The aim is to determine at which biaxial strain in the (001) plane the band gap of Si5GeN8 (Pm) reaches 4.009 eV, within 0.005 eV. This is addressed with calculations at the GFN1-xTB level in tblite. Calculations are available only at -2.4, -1.6, -0.8 and 0 %.

At −0.8 %, the starting point, the calculation gives 3.971 eV. Since the result falls short of the target and the direction of the dependence is not yet known, a further run follows at −1.6 %. The result there is 4.007 eV. The value is thus close enough to the target of 4.009 eV, and the search concludes.